### The strain along [100] under uniaxial stress at which MgZnCdO3 (Imm2) attains a prescribed band gap

Calculations with PBE in GPAW 26.7.0 are used to find the strain along [100] under uniaxial stress at which the band gap of MgZnCdO3 (Imm2) matches 0.80 eV, with a tolerance of 0.01 eV. Runs were possible at -3, -1.5, 0, +1.5 and +3 % only, and the discussion below is confined to these settings.

The first calculation, at 0 %, gives 0.78 eV. Because the value is too low and one run does not show which way to move, a second setting, −3 %, is tried. The result there is 0.71 eV. A linear estimate based on the last two runs places the target near +0.9 %. The closest setting that can be used is +1.5 %, and there the result is 0.80 eV. This lies within the tolerance, and the search therefore ends after three runs.

For reference, the following table lists every run in the sequence in which it was performed.

```
strain (%)  band gap (eV)
0                    0.78
−3                   0.71
1.5                  0.80
```